Exercise: search 13 crystals that contain hafnium for an elastic constant C44 of 58.45 GPa. The tolerance is 5.00 GPa. We calculate one candidate at a time with PET-OMat-S in UPET 0.3.1. For each candidate, the formation energy is known from earlier work. We list them here.

| candidate | structure | formation energy (eV/atom) |
|---|---|---|
| Hf3W3CN5 | P3m1 | −0.7965 |
| Hf5SiN8 | I-4 | −1.4485 |
| HfV2Si | Heusler | −0.1221 |
| HfTi4V2N7 | R3m | −1.5496 |
| LaHf3Bi5 | P-62m | 0.3119 |
| Hf2TaWN2 | P4mm | −0.4838 |
| Zr2HfAl | Heusler | −0.0900 |
| Hf6FeTeS | P-6 | −0.4972 |
| HfInFeCo | F-43m | −0.1765 |
| YHfN2 | P4/mmm | −1.7563 |
| HfMnP | P4/nmm | −1.0360 |
| ZrHfWMo3 | R3m | −0.1432 |
| HfTiN2 | P-3m1 | −1.4835 |

Among crystals that contain hafnium, a higher formation energy mostly goes with a lower elastic constant C44. This is known from earlier results. It helps us choose the next candidate. The search begins with Hf6FeTeS, which gives 71.21 GPa. This is too high. So we choose a crystal with a higher formation energy: Hf2TaWN2, with −0.4838 eV/atom. It gives 65.07 GPa. We are above the target. We therefore move to a higher formation energy. The candidate HfInFeCo has −0.1765 eV/atom and gives 94.14 GPa. With HfInFeCo, the search took a step backwards. The formation energy is evidently not the only influence. We keep searching. We are above the target. We therefore move to a higher formation energy. The candidate LaHf3Bi5 has 0.3119 eV/atom and gives 9.79 GPa. A linear estimate from the last two results suggests a formation energy of about 0.0302 eV/atom. Among those left, Zr2HfAl is nearest, at −0.0900 eV/atom. Its result is 51.96 GPa. We draw a straight line through the last two results. It reaches the target near a formation energy of −0.1519 eV/atom. The closest candidate left is ZrHfWMo3 (−0.1432 eV/atom), which gives 56.55 GPa. The result agrees with the target 58.45 GPa within the tolerance. The search ends with this crystal after six runs.